My question here is simple: what strain along [0001] under uniaxial stress brings the volume per atom of Be2CdHgS4 (P3m1) to 20.165 Å³, give or take 0.010 Å³? To find out, I ran PET-OMat-S calculations in UPET 0.3.1. The settings available to me were limited to -1.5, -0.75, 0, +0.75 and +1.5 %.

My first run, at -1.5 %, gives 20.014 Å³. So far the value was too low. It is well established that stretching a crystal usually gives it more volume, so the next setting to try was -0.75 %, and it gave 20.052 Å³.

Drawing a straight line through the last two results, I expect the target near +1.48 %. I ran the closest available setting, +1.5 %, and got 20.197 Å³. Fitting a straight line to the last two runs points to about +1.00 %. The nearest setting, +0.75 %, gives 20.142 Å³. No available setting meets the target of 20.165 Å³ within the tolerance. It sits between the results for +0.75 % and +1.5 %, which are neighbours, and the nearer one is +0.75 % at 20.142 Å³. Interpolating linearly between the two puts the target at about +1.06 %.